I ask at which strain along [001] under uniaxial stress the uniaxial stress of ZrO2 (P4_2/nmc) reaches -8.3 GPa, within 0.7 GPa, and answer this with PBEsol calculations in VASP. I could only run calculations at -2.4, -1.2, +1.2 and +2.4 %, so the answer is restricted to these settings.

My first run, at +2.4 %, gives 6.4 GPa. At this point my result was too high. It is known that more stretching needs more tensile stress, so the next setting I chose was -1.2 %, and it yielded -3.8 GPa. The last two runs, joined by a straight line, put the target at roughly -2.8 %. At -2.4 %, the nearest available setting, I find -8.1 GPa. This matches the target of -8.3 GPa within the tolerance, so I stopped the search after three runs.

The runs are summarized below in the order in which they were made.

| strain (%) | uniaxial stress (GPa) |
|---|---|
| 2.4 | 6.4 |
| -1.2 | -3.8 |
| -2.4 | -8.1 |